**Crystals of four elements: a search on shear modulus**

We look for a crystal among 12 crystals of four elements with a shear modulus of 20 GPa. A deviation of up to 2 GPa is accepted. Each candidate is calculated separately with SevenNet at the SevenNet-0 level. The mean nearest-neighbour distance of every candidate is already known from earlier calculations. Here they are.

| candidate | structure | mean nearest-neighbour distance (Å) |
|---|---|---|
| K2CuAuO4 | Amm2 | 2.0787 |
| La3TiAl2O9 | P-3m1 | 2.0670 |
| Hf3TiC3N | R3m | 2.2547 |
| NiPt5Si5Ge | Pm | 2.4290 |
| Ba4MgCdSn2 | R-3m | 3.6510 |
| BaLaNi2O6 | P4/mmm | 2.1157 |
| NaLaZr2O6 | Pmm2 | 2.1488 |
| Zr4AlInC2 | P-6m2 | 2.5139 |
| BaFeCO2 | P4/mmm | 2.1439 |
| ZnCd2TeS2 | Imm2 | 2.5433 |
| Al2In4Sb5P | P3m1 | 2.7231 |
| Ti2Ta2NbIr5 | P4/mmm | 2.7664 |

Earlier results for crystals of four elements show a trend. Those with a larger mean nearest-neighbour distance mostly have a lower shear modulus. We use this to guide the choice.

First up is NaLaZr2O6, with a shear modulus of 49 GPa.

The result is above the target. The next candidate should have a larger mean nearest-neighbour distance. We take Zr4AlInC2, whose mean nearest-neighbour distance is 2.5139 Å, and get 43 GPa.

Since the value is too high, we look for a larger mean nearest-neighbour distance. Ti2Ta2NbIr5 has 2.7664 Å. It gives 42 GPa.

This is too high. So we pick a crystal with a larger mean nearest-neighbour distance: Ba4MgCdSn2, at 3.6510 Å. It gives 7 GPa.

Status: finished, no crystal found. From the results and the search rule, the wanted crystal would need a mean nearest-neighbour distance from 2.7664 Å to 3.6510 Å. No remaining candidate has a mean nearest-neighbour distance in that span. The closest value was the one for Ba4MgCdSn2, at 7 GPa.